Calculations at the PET-OMAD-S+D3(BJ) level with UPET were used to find the biaxial strain in the (110) plane for which the mean nearest-neighbour distance of Si5GeN8 (I-4) equals 1.7540 Å to within 0.0008 Å. The available settings are restricted to 0, +1, +2 and +3 %.

The first calculation, performed at +1 %, yielded 1.7489 Å. The value obtained so far was too low. Since stretching a crystal usually moves its atoms apart, the search moved to +2 %, which gave 1.7539 Å. This result agrees with the target within the tolerance, so that no further runs were required.